**Search among films that contain phosphorus for a target electron affinity**

Sought: a crystal among 10 films that contain phosphorus whose electron affinity is 4.85 eV, within 0.10 eV. The electron affinity is obtained with HISS in the unnamed plane-wave code, for one candidate at a time. The crystal structures had been relaxed with HSE06 before these calculations. Values of the band gap from earlier calculations are given below for all candidates.

| candidate | crystal structure | film | band gap (eV) |
|---|---|---|---|
| InHgPSe(11-20) | R3m | 12.6 Å | 1.67 |
| Ba2CuP2O8(001) | C2/m | 13.2 Å | 4.72 |
| In4AsP3(11-20) | P3m1 | 6.3 Å | 2.04 |
| Cd2SiSnP4(100) | I-4 | 14.4 Å | 1.80 |
| Sr2ZnAsP(110) | Cmc2_1 | 8.2 Å | 1.80 |
| ZnP2(100) | Pna2_1 | 9.2 Å | 2.35 |
| MgZn2P2(11-20) | P-3m1 | 5.9 Å | 1.51 |
| Ca2PN3(001) | Cmce | 5.6 Å | 3.63 |
| Al2Ga3SbP4(11-20) | R3m | 5.9 Å | 0.92 |
| ZnAlPS(11-20) | R3m | 13.4 Å | 2.93 |

Among films that contain phosphorus, a larger band gap has mostly been found together with a smaller electron affinity in earlier results, and the selection was guided accordingly.

1. Ba2CuP2O8(001) is calculated first. An electron affinity of 2.64 eV is obtained.
2. Since the value is too low, a candidate with a smaller band gap is chosen. ZnP2(100) (2.35 eV) gives 3.25 eV.
3. The last value lies below the target. Moving to a smaller band gap, MgZn2P2(11-20) (1.51 eV) is calculated, and 3.97 eV is obtained.
4. A crystal with a smaller band gap is required, as the last value is too low. Al2Ga3SbP4(11-20), whose band gap is 0.92 eV, yields 4.79 eV.

The target of 4.85 eV is matched within the tolerance by this crystal, and the search was closed after four runs.